The aim was to identify, among 13 films with (10-10) faces, a crystal whose surface energy is 1.095 J/m² to within 0.100 J/m², with each candidate calculated in turn by LDA in VASP. From earlier calculations, the mean nearest-neighbour distance is available for all candidates. These values are listed below.

| candidate | crystal structure | film | mean nearest-neighbour distance (Å) |
|---|---|---|---|
| AlN(10-10) | wurtzite | 5.4 Å | 1.78 |
| PdSb(10-10) | NiAs type | 14.1 Å | 2.68 |
| YSc2N3(10-10) | P-3m1 | 11.2 Å | 2.12 |
| PtIr(10-10) | R-3m | 4.0 Å | 2.59 |
| MgSn2Br6(10-10) | P-31m | 6.1 Å | 2.67 |
| GaAs(10-10) | wurtzite | 6.9 Å | 2.39 |
| Ba2TiNbS6(10-10) | P-3m1 | 17.3 Å | 2.55 |
| InN(10-10) | wurtzite | 9.1 Å | 2.08 |
| LiAuSn2(10-10) | P-3m1 | 14.9 Å | 2.65 |
| CdTe(10-10) | wurtzite | 3.9 Å | 2.72 |
| HfTi2CN2(10-10) | P-3m1 | 5.3 Å | 1.95 |
| K2BrCl(10-10) | R-3m | 7.6 Å | 2.94 |
| NiPt(10-10) | R-3m | 5.4 Å | 2.47 |

Among films with (10-10) faces, a larger mean nearest-neighbour distance has mostly gone with a lower surface energy in earlier results, and the choice of candidates is guided by this.

For the first candidate, CdTe(10-10), the calculation gives 0.292 J/m². The value lies below the target, and the next candidate, Ba2TiNbS6(10-10), has a smaller mean nearest-neighbour distance of 2.55 Å. It yields 0.382 J/m². With the result below the target, we turned to GaAs(10-10), whose mean nearest-neighbour distance of 2.39 Å is smaller, and found 0.673 J/m². On a linear estimate from the two most recent results, the target corresponds to a mean nearest-neighbour distance near 2.16 Å. The closest remaining candidate is YSc2N3(10-10), at 2.12 Å. Its result is 3.339 J/m². The search therefore concludes without finding a suitable crystal. According to the guiding rule and the values obtained so far, the mean nearest-neighbour distance of the wanted crystal should lie between 2.12 Å and 2.39 Å, but every untried candidate lies outside this window. The nearest value, 0.673 J/m², was found for GaAs(10-10).